Calculations with PBEsol in CP2K are used to find, among 8 films with (111) faces, one with an electron affinity of 3.98 eV within 0.10 eV. Each calculation treats a single candidate.

The following table lists the candidates together with their band gap, taken from earlier calculations.

| candidate | crystal structure | film | band gap (eV) |
|---|---|---|---|
| Si(111) | diamond | 6.3 Å, H-capped | 1.510 |
| Cu2O(111) | Pn-3m | 9.8 Å | 0.487 |
| Ge(111) | diamond | 6.6 Å, H-capped | 0.660 |
| Ca2Si(111) | antifluorite | 12.4 Å | 0.710 |
| CaCl2(111) | fluorite | 11.5 Å | 5.077 |
| Rb2PdCl6(111) | Fm-3m | 17.1 Å | 1.171 |
| SrF2(111) | fluorite | 13.3 Å | 6.516 |
| BaCl2(111) | fluorite | 16.7 Å | 5.244 |

In earlier results for films with (111) faces, the band gap and the electron affinity mostly move in opposite directions, a larger band gap corresponding to a smaller electron affinity. This trend directs the search.

The first candidate is Ca2Si(111), whose electron affinity comes out as 2.07 eV. The value lies below the target. Choosing a smaller band gap, the next candidate is Cu2O(111) at 0.487 eV, giving 4.54 eV. The result exceeds the target. The next candidate is therefore Ge(111), whose band gap is larger at 0.660 eV. Its result is 3.98 eV. The target is met by Ge(111), whose result is 3.98 eV. In all, three runs were required.